At which share of Cd replaced by Zn does BeCdTeSe (P3m1) reach a band gap of 2.603 eV, within 0.010 eV? Runs with G0W0@r2SCAN in VASP answer this. The crystal structures used here had been relaxed with PBEsol. The grid of settings is fixed at 0, 33.3, 66.7 and 100 %, so every run has to use one of these.

Starting at 0 %: 2.482 eV. Run one sat at the edge of the available settings and came out too low. With one side left to search, 33.3 % is next. Result: 2.610 eV. The target is met within tolerance after two runs. No further runs. Interpolated setting for exactly 2.603 eV: about 31.5 %.